**Determination of the share of Zn replaced by Cd at which ZnS (zinc blende) attains a target volume per atom**

For ZnS (zinc blende), the share of Zn replaced by Cd giving a volume per atom of 19.351 Å³, with a tolerance of 0.300 Å³, was searched for. The calculations were carried out at the PET-OMAD-S level using UPET 0.3.1. Only the settings 0, 25, 50, 75 and 100 % can be used for the runs.

The first run, at 25 %, gave 20.511 Å³. With the value above the target and only one run available, a second point was required. At 50 %, 21.839 Å³ was obtained. Drawing a straight line through the last two points yields about 3 % for the target. The next run was therefore performed at 0 %, giving 19.222 Å³. The tolerance is met, and the search is concluded with three runs in total.

The complete sequence of runs is given in the following table.

```json
[
  {"share replaced (%)": 25, "volume per atom (Å³)": 20.511},
  {"share replaced (%)": 50, "volume per atom (Å³)": 21.839},
  {"share replaced (%)": 0, "volume per atom (Å³)": 19.222}
]
```